Matching a set maximum zone-centre phonon frequency without LO shift across crystals of three elements

The question is which of 12 crystals of three elements has a maximum zone-centre phonon frequency without LO shift of 183.04 cm⁻¹, within 20.00 cm⁻¹. The maximum zone-centre phonon frequency without LO shift is calculated for one candidate at a time with SevenNet-0 in SevenNet 0.13.0.

The volume per atom of every candidate is known from earlier calculations. It is listed below.

```
candidate,structure,volume per atom (Å³)
VAl2Mo5,P-4m2,15.181
AgAuPt2,Pmm2,16.679
KVS2,R3m,20.840
FeCoNi6,Cmmm,10.938
Sn6SeS5,P2/m,25.549
Zn4TeSe3,Cm,25.109
TiCrN2,P4/mmm,9.334
WSiGe,I4mm,14.501
CoNi2Pt,Pmmm,12.142
Sc4AgPb,P-6m2,22.993
HfGeO4,Pnc2,10.934
WMo2N3,P6_3/mmc,10.249
```

Earlier results for crystals of three elements show a trend. Those with a larger volume per atom mostly have a lower maximum zone-centre phonon frequency without LO shift. This guides the choice of candidate. The search starts with VAl2Mo5. The result is 310.71 cm⁻¹. The value is too high. The search moves to a larger volume per atom. For AgAuPt2, with 16.679 Å³, the result is 165.68 cm⁻¹. With this result the search is complete after two runs. This crystal is the answer.